**Sn3TeSe5 (R3): setting the mean nearest-neighbour distance by changing the biaxial strain in the (0001) plane**

The target is a mean nearest-neighbour distance of 2.7259 Å for Sn3TeSe5 (R3), with a tolerance of 0.0010 Å. The biaxial strain in the (0001) plane is varied, and each setting is calculated with r2SCAN+rVV10+SOC in the unnamed code. Only the values -1.5, -0.75, 0, +0.75 and +1.5 % can be sampled in the calculations.

At -1.5 %, the first run gives 2.7189 Å.
The value so far is too low. We know that stretching a crystal usually moves its atoms apart. The next run therefore used -0.75 %. It gave 2.7260 Å.
This result lies close enough to the target of 2.7259 Å. The search stops after two runs.